There are 8 single layers to choose from. We want an ionisation energy of 8.43 eV, with a tolerance of 0.10 eV. VASP 6.6.1 computes one candidate at a time with SCAN. Each candidate's band gap was calculated before. The values are listed here.

| candidate | band gap (eV) |
|---|---|
| Bi2S3 | 1.34 |
| CdCl2 | 4.61 |
| ZnCl2 | 5.33 |
| GaS | 2.81 |
| CdO | 0.25 |
| HfIN | 1.15 |
| CaO | 2.90 |
| PtSe2 | 1.69 |

Earlier results for single layers show a pattern. Those with a larger band gap mostly have a higher ionisation energy. This guides the choice.

We start with CdO. The result is 4.67 eV.

The value is too low. We choose CdCl2, whose band gap is larger, at 4.61 eV. It returns 8.38 eV.

That is the crystal we wanted. The search took two runs.